**Target minimum direct gap of Al2AsP (R3m) reached through the biaxial strain in the (11-20) plane**

The biaxial strain in the (11-20) plane at which the minimum direct gap of Al2AsP (R3m) reaches 1.834 eV, within 0.020 eV, is sought by calculations with PBEsol in GPAW. Calculations are available for 0, +0.75, +1.5 and +2.25 % only.

Starting at 0 %, a value of 2.125 eV is obtained. Since the value at the extreme setting was already too high, the search is limited to the settings on one side. +0.75 % is tried next and gives 2.068 eV. Since the last step fell short, the setting is moved further in the same direction, to +1.5 %. This yields 1.958 eV. The target is estimated at about +2.35 % by a straight line through the last two points. A run at +2.25 %, the nearest available setting, gives 1.821 eV. This is within the tolerance, and the search is ended.